For SiPbAsP (R3m) we ask which pressure gives a mean nearest-neighbour distance of 2.4034 Å within 0.0030 Å. The answer comes from a series of LDA calculations carried out in SIESTA. Our choice is restricted to 0, 2, 4 and 8 GPa, because these are the only settings at which a run can be done.

At 8 GPa, the starting point, the result is 2.3619 Å.

At this point the value is too low. Recall that pressure usually brings the atoms closer together. Following this, we move to 4 GPa, which gives 2.3886 Å.

A linear estimate from the last two runs puts the target near 1.8 GPa. We run at 2 GPa, the closest available setting, and get 2.4039 Å.

That is within the tolerance, and the search ends here.